**Finding the biaxial strain in the (100) plane that gives Ti2N (I4_1/amd) its desired density**

At which biaxial strain in the (100) plane does the density of Ti2N (I4_1/amd) reach 5.13 g/cm³, within 0.01 g/cm³? Calculations with PBEsol in the unnamed plane-wave code are used to answer this question. Within this study, a crystal can be computed at -3, -2, -1 and 0 % only.

Starting at -1 % gives a value of 5.00 g/cm³. It is well established that stretching a crystal usually lowers its density. As the current result was too low, the setting -3 % was the sensible next choice, and it returned 5.14 g/cm³. The value is acceptably close to 5.13 g/cm³, and no further runs are required. If the value is interpolated between runs, 5.13 g/cm³ itself corresponds to roughly -2.86 %.